The task for Ta2CoRu (P4/mmm) is to find the pressure that brings its mean nearest-neighbour distance to 2.6208 Å, within 0.0020 Å, using PBEsol calculations in VASP 6.6.1. Only 0, 4, 8 and 12 GPa are available as settings for the runs.

First run at 0 GPa: 2.6527 Å.

With the value too high and the fact that pressure usually brings the atoms closer together, 8 GPa is the next setting to run. It yields 2.6259 Å.

Still short of the target, though the direction was right. Next is 12 GPa, with 2.6137 Å.

Search ends without a match. The target of 2.6208 Å lies between the results for 8 GPa and 12 GPa, which are neighbouring settings, but neither is within tolerance. Closest is 8 GPa at 2.6259 Å. A straight line between the two results reaches the target at about 9.7 GPa.